**Finding a target mean nearest-neighbour distance among crystals of space group Pm-3m**

Which of 13 crystals of space group Pm-3m has a mean nearest-neighbour distance of 2.037 Å, within 0.020 Å? The mean nearest-neighbour distance is calculated for one candidate at a time, with LDA in VASP 6.6.1. Known beforehand is the mean atomic mass of each candidate:

| candidate | mean atomic mass (u) |
|---|---|
| Sb | 121.76 |
| Mg3GaN | 31.33 |
| Y3AlN | 61.54 |
| Ti3InN4 | 39.31 |
| Mg3TeC | 42.51 |
| Fe4N | 47.48 |
| Ca3SbN | 51.20 |
| Li3BrO | 23.34 |
| Y3CuN | 68.85 |
| MgNi3C | 42.48 |
| Ta4P3C | 103.59 |
| Na3ClO | 24.08 |
| Li3ClO | 14.45 |

The choice is guided by earlier results. In crystals of space group Pm-3m, a higher mean atomic mass mostly comes with a larger mean nearest-neighbour distance.

For Sb, the first candidate, the calculation gives 3.048 Å. Too high. We move to a lower mean atomic mass and pick Li3ClO (14.45 u). The result is 2.050 Å. It meets the tolerance. This crystal is the answer, found after two runs.